**The mean nearest-neighbour distance of AlInAsP (R3m) and the biaxial strain in the (0001) plane needed to reach a given value**

Our aim is to find the biaxial strain in the (0001) plane at which AlInAsP (R3m) has a mean nearest-neighbour distance of 2.4571 Å, within 0.0008 Å. To this end we carry out a series of PBEsol calculations in GPAW. In answering this, we are restricted to the settings at which a run can be made, namely -1.5, -1, -0.5 and 0 %.

At -1 %, the first calculation gives a value of 2.4617 Å. To correct a value that is too high, we use the fact that stretching a crystal usually moves its atoms apart. It points to -1.5 % as the next setting, for which we find 2.4566 Å. Since this is within the tolerance of the target, the search ends at this point.